## Crystals of two elements: matching a target density

Which of 14 crystals of two elements has a density of 6.9 g/cm³, within 0.3 g/cm³? Each candidate is calculated in turn. The calculations use PBEsol in the unnamed code.

The mean atomic mass needs no calculation here. The known values are listed below.

```
candidate         mean atomic mass (u)
SiC (P6_3mc)                     20.05
RhP2 (P2_1/c)                    54.95
IrS2 (rutile)                    85.45
RuB2 (Pmmn)                      40.90
NbMo (CsCl type)                 94.43
Ti2Mo (I4/mmm)                   63.89
InAg5 (P-62m)                   109.03
Cu3Sn (Pmmn)                     77.34
AlSb (Cmcm)                      74.37
PdRu (WC type)                  103.75
HfSe2 (P4_2/nmc)                112.14
TiS2 (rutile)                    37.33
Ti3Au (Pm-3n)                    85.14
Li3As (Fm-3m)                    23.94
```

Earlier results cover crystals of two elements. In them, a higher density usually accompanies a higher mean atomic mass. That trend guides which candidate comes next.

The first candidate is NbMo. Its density comes out at 9.6 g/cm³. Too high. The next pick is Ti2Mo, whose mean atomic mass is lower, at 63.89 u. The result is 6.7 g/cm³. That is the crystal looked for. No further candidates are needed.